I wanted to find out which of 12 crystals that contain tantalum had a formation energy of -0.243 eV/atom, within 0.030 eV/atom. The candidates were calculated one at a time with PET-OMat-S in UPET.

The table below lists the mean nearest-neighbour distance of each candidate, taken from earlier calculations.

```
candidate,structure,mean nearest-neighbour distance (Å)
TaNb4C5,R-3m,2.24
Hf3TaSi8,C222,2.60
HfTaSi3Ge,Cm,2.58
ZrTa4C5,C2/m,2.24
TaNbVCN2,Pm,2.07
TaNb5As6,Amm2,2.64
TaNbMo2,C2/m,2.77
TiTa,P-3m1,2.89
TaNbRu2,P2/m,2.64
TiTa2Nb3C6,Pm,2.21
TaAl6W,Cmmm,2.71
Ta5NbC3N3,Imm2,2.12
```

Among crystals that contain tantalum, a larger mean nearest-neighbour distance had mostly come with a higher formation energy in earlier results, so this trend was followed when picking candidates.

For the first candidate, TaNb5As6, the formation energy was -0.633 eV/atom.

The value was too low. The next candidate therefore had a larger mean nearest-neighbour distance: TiTa, with 2.89 Å, which gave 0.144 eV/atom.

A straight line through the last two results put the target at a mean nearest-neighbour distance of about 2.77 Å. Of the remaining candidates, TaNbMo2 came closest, with 2.77 Å, and it gave -0.076 eV/atom.

A linear estimate based on the last two results gave a mean nearest-neighbour distance of about 2.68 Å. The closest remaining candidate, TaAl6W at 2.71 Å, gave -0.228 eV/atom.

This crystal was therefore the one sought, found after four runs.